Our goal is a crystal with a Debye temperature of 291.5 K, within 7.0 K, among 13 crystals of the Cu3Au type. With SevenNet-0 in SevenNet, we calculate one candidate at a time until we find one.

Earlier calculations already give the mean nearest-neighbour distance for each candidate, as listed in the following table.

```
candidate  mean nearest-neighbour distance (Å)
MnNi3                                     2.52
MnAl3                                     2.71
TiZn3                                     2.78
Ni3Rh                                     2.56
Ni3Sn                                     2.64
MnZn3                                     2.69
NiCu3                                     2.54
NiAg3                                     2.84
NbZn3                                     2.79
TiNi3                                     2.55
FePd3                                     2.76
Ni3Cu                                     2.50
PdPt3                                     2.81
```

Among crystals of the Cu3Au type, earlier results show that the Debye temperature is mostly lower when the mean nearest-neighbour distance is larger, which gives us a sensible order in which to test the candidates.

We begin the search with NiCu3, obtaining a Debye temperature of 320.6 K.

Since we are above the target, the next candidate should have a larger mean nearest-neighbour distance. We choose Ni3Rh, whose mean nearest-neighbour distance is 2.56 Å, and get 415.3 K.

Against our expectation, the result for Ni3Rh moved away from the target, a reminder that the mean nearest-neighbour distance is only a rough guide. The search continues. Because the value is above the target, we look for a larger mean nearest-neighbour distance and take TiZn3 (2.78 Å). Its result is 255.2 K.

From the last two results, a linear estimate gives a mean nearest-neighbour distance of roughly 2.73 Å. Among the candidates left, MnAl3 is nearest with 2.71 Å. The result is 292.9 K.

This matches the target of 291.5 K, so the search stops after four runs.